**A search of crystals that contain antimony for a specified Fermi velocity**

Among 10 crystals that contain antimony, one is sought whose Fermi velocity equals 5.9 ×10⁵ m/s within 0.3 ×10⁵ m/s. The candidates are calculated one after the other with WC in GPAW 26.7.0. All calculations use crystal structures that had previously been relaxed with r2SCAN.

For each candidate, the already known mean atomic mass is listed below.

```
candidate     structure  mean atomic mass (u)
CuSbTe2            R-3m                 110.1
MnRhSb     half-Heusler                  93.2
PbSb             P6/mmm                 164.5
Al2SbP           P4/mmm                  51.7
AlGaSbN            Pmm2                  58.1
SiSb             P6/mmm                  74.9
SnSb             P6/mmm                 120.2
GaSb             P6/mmm                  95.7
In2SbN            P-4m2                  91.4
Al2SbAs          P4/mmm                  62.7
```

Among crystals that contain antimony, a higher mean atomic mass has in earlier results mostly gone with a higher Fermi velocity, and the search is guided accordingly.

The first crystal calculated is SnSb, with a result of 13.4 ×10⁵ m/s.

The value is too high. Taking Al2SbP next, whose mean atomic mass is 51.7 u and thus lower, gives 6.0 ×10⁵ m/s.

This lies within the tolerance, and the crystal is accordingly the one sought.